### Screening of crystals of space group C2/m with respect to density

Among 12 crystals of space group C2/m, the one with a density of 17.2 g/cm³, within 0.4 g/cm³, was sought. The density was calculated for one candidate at a time at the MACE-MPA-0 level with MACE.

The table below summarizes the mean atomic mass of the candidates, which was known prior to the search.

```
candidate	mean atomic mass (u)
Sr2CN2Cl2	40.9
Ta2Nb3N5	71.1
Ti3Cr2N5	31.8
Al4PtIr2	98.2
Au4Pd	178.9
Fe2Ni5	57.9
Sc5B2N7	24.6
FeMoB8	23.8
In4GeO8	50.8
LaLuS3	82.0
Pd2RhIr	127.0
Li3V2SbO6	28.4
```

Earlier results for crystals of space group C2/m show that those with a higher mean atomic mass mostly have a higher density. This trend was used to guide the choice of candidates. Initially, Sr2CN2Cl2 was calculated, and its density was found to be 3.1 g/cm³. The result lay below the target. Accordingly, a candidate with a higher mean atomic mass was selected, namely Au4Pd (178.9 u), which gave 17.0 g/cm³. Agreement within the tolerance was thereby obtained, and the search among the crystals was ended after two runs.